Calculations with LDA in CP2K are carried out on 13 crystals that contain carbon, one at a time, to find one with a transverse speed of sound of 3.652 km/s, within 0.100 km/s.

For all candidates, the mean atomic mass is available in advance. The values are as follows.

| candidate | mean atomic mass (u) |
|---|---|
| GeSn5C6 (P31m) | 61.5 |
| Cu2C (antifluorite) | 46.4 |
| Si3C (P3m1) | 24.1 |
| SiC (wurtzite) | 20.0 |
| Si3SnC4 (P-43m) | 31.4 |
| SiSnC2 (P3m1) | 42.7 |
| Sn2CO6 (C2) | 38.4 |
| Ge5C3 (P-43m) | 49.9 |
| Ti4CN3 (Pm-3m) | 30.7 |
| VC (rock salt) | 31.5 |
| ZnCo3C (Pm-3m) | 50.8 |
| TiVCN (P4/mmm) | 31.2 |
| Ge3C (P-4m2) | 57.5 |

Earlier results for crystals that contain carbon show that those with a higher mean atomic mass mostly have a lower transverse speed of sound. This relation is used to guide the choice of candidates.

1. Starting with TiVCN, the result obtained is 6.196 km/s.
2. Being above the target, this result points to a crystal with a higher mean atomic mass. ZnCo3C, whose mean atomic mass is 50.8 u, gives 3.875 km/s.
3. Since the result exceeds the target, the next candidate should have a higher mean atomic mass. Ge3C, at 57.5 u, is selected and yields 3.667 km/s.

This crystal meets the criterion, and no further candidates need to be examined.